# Finding the biaxial strain in the (0001) plane at which InN (wurtzite) reaches a target elastic constant C13

Using Quantum ESPRESSO with PBEsol, we search for the biaxial strain in the (0001) plane that gives InN (wurtzite) an elastic constant C13 of 89.08 GPa, accepting any result within 0.90 GPa of this value. Only the settings -1.2, 0, +1.2 and +2.4 % are admissible in the runs, which means that the search proceeds over these values alone.

We begin at -1.2 %, where the calculation yields 95.43 GPa.

The extreme setting used in the first run produced a value that was too high, which leaves only one side of the range open. The run with 0 % follows and gives 88.98 GPa.

That is close enough to the target, so the search stops at this point, having taken two runs.